# Search among crystals of space group R3 that contain oxygen for a specified band gap

A band gap of 3.86 eV, within 0.20 eV, was sought among 15 crystals of space group R3 that contain oxygen by calculating one candidate at a time with r2SCAN in the unnamed plane-wave code. The crystal structures had previously been relaxed with PBE. The mean atomic mass of each candidate is already known and is listed below.

| candidate | mean atomic mass (u) |
|---|---|
| Cu2GeSnO6 | 41.4 |
| TiFe2BiO6 | 46.5 |
| VAlNi2O6 | 29.1 |
| Mg2TiGeO6 | 26.5 |
| Zn2SiSnO6 | 37.4 |
| Mg4Ti2SiGeO12 | 24.3 |
| MnBiO3 | 62.4 |
| AlGa3O6 | 33.2 |
| Li7NbO6 | 17.0 |
| TiRu2BiO6 | 55.5 |
| TiIn3O6 | 48.8 |
| AlGaIn2O6 | 42.2 |
| MnCoRu2O6 | 41.2 |
| Ti3InO6 | 35.4 |
| Li7SbO6 | 19.0 |

The selection was guided by earlier results for crystals of space group R3 that contain oxygen, in which a higher mean atomic mass is mostly accompanied by a smaller band gap.

1. The first candidate is Zn2SiSnO6, whose band gap was calculated as 2.47 eV.
2. Too low a result led to the choice of a crystal with a lower mean atomic mass, namely Mg2TiGeO6 (26.5 u), which yielded 3.64 eV.
3. A straight line through the last two results indicates a mean atomic mass near 24.5 u. Among those left, Mg4Ti2SiGeO12 (24.3 u) is nearest and gave 3.71 eV.

This crystal was therefore identified as the one sought, after three runs.